On the share of Zr replaced by Ti needed for a given volume per atom in ZrH2 (I4/mmm)

The question here is the share of Zr replaced by Ti at which ZrH2 (I4/mmm) attains a volume per atom of 7.401 Å³, within 0.100 Å³, and it is answered by calculations with PBEsol in Quantum ESPRESSO. Runs could be performed at 0, 25, 50, 75 and 100 % and at no other settings.

The first run, at 100 %, gives 6.955 Å³. With the first run placed at the extreme end of the range and its result too low, the search could only move in one direction. 75 % was therefore tried next, giving 7.468 Å³. Since this is within the tolerance of the target value, the search was complete after two runs. Interpolating between the runs places the exact value of 7.401 Å³ at about 78.3 %.